A search of crystals that contain germanium for a given band gap

Among 11 crystals that contain germanium, which has a band gap of 0.67 eV, within 0.09 eV? We calculate the band gap for one candidate after another with RPBE in GPAW.

Values of mean nearest-neighbour distance for the candidates, known from earlier calculations, are given in the table.

```
candidate           mean nearest-neighbour distance (Å)
MoGe2 (Pnma)                                     2.6212
GeO2 (P3_221)                                    1.7894
TaWGe4 (P4/mmm)                                  2.7533
TiGeO4 (Cmmm)                                    1.9407
Ge2SnPb (P-4m2)                                  2.7512
Fe3Ge (Fm-3m)                                    2.5130
TaGe (P6_3/mmc)                                  2.5761
Si5Ge (P3m1)                                     2.3915
SiGe (wurtzite)                                  2.4425
HfSi2GeO8 (Cmm2)                                 1.8482
SiGe (zinc blende)                               2.4477
```

Earlier results for crystals that contain germanium show that those with a larger mean nearest-neighbour distance mostly have a smaller band gap. This guides the choice of the next candidate.

For Fe3Ge, the first candidate, the calculation gives 0.00 eV. The result is below target, so a smaller mean nearest-neighbour distance is called for. SiGe (wurtzite) has 2.4425 Å and comes out at 0.38 eV. From the last two results, a linear estimate gives a mean nearest-neighbour distance of roughly 2.3887 Å. Among the candidates left, Si5Ge is nearest with 2.3915 Å. The result is 0.66 eV. The result meets the target of 0.67 eV, so this is the crystal that was looked for.